The question is which strain along [001] under uniaxial stress gives Zr2Hf3TiN6 (C2/m) a mean nearest-neighbour distance of 2.2196 Å, to within 0.0004 Å. I answered it with PBEsol calculations in VASP. Runs are only available at 0, +1.2, +2.4 and +3.6 %.

At 0 % the result is 2.2114 Å. The value is too low, and since stretching a crystal usually moves its atoms apart, the next run uses +1.2 %. It gives 2.2142 Å. A straight line through the last two runs reaches the target at about +3.5 %. The nearest available setting is +3.6 %, which gives 2.2195 Å. This is within the tolerance, and the search is done.